The question is at which biaxial strain in the (0001) plane the maximum atomic spin moment of TaFeP2I2 (P-6m2) reaches 1.14 μB, within 0.02 μB. Calculations with vdW-DF-cx in SIESTA answer it. The geometries come from a prior relaxation with PBE+D3(BJ). The set of accessible settings is limited to -1.6, -0.8, 0, +0.8 and +1.6 %.

The first run is made at 0 %. It gives 1.22 μB. The result lies above the target. The direction of change is not yet known. A second run follows at +0.8 %. It gives 1.28 μB. By a straight line through the last two points, the target lies near -1.07 %. -0.8 % is the nearest setting available. It yields 1.13 μB. The condition is fulfilled. No further runs are needed.